**Finding the biaxial strain in the (0001) plane that gives Ga5InSbAs5 (P3m1) a chosen volume per atom**

The question here is at which biaxial strain in the (0001) plane the volume per atom of Ga5InSbAs5 (P3m1) reaches 23.53 Å³, within 0.09 Å³. We answer it with LDA calculations in VASP 6.6.1. Keep in mind that runs are possible only at -2.4, -1.2, 0, +1.2 and +2.4 %, and at no other setting.

The first run is at 0 %, and it gives 23.93 Å³.

Here the physics tells us where to go: stretching a crystal usually gives it more volume. Our value is too high, so we step to −1.2 % and get 23.48 Å³. Close enough, so no further runs are needed.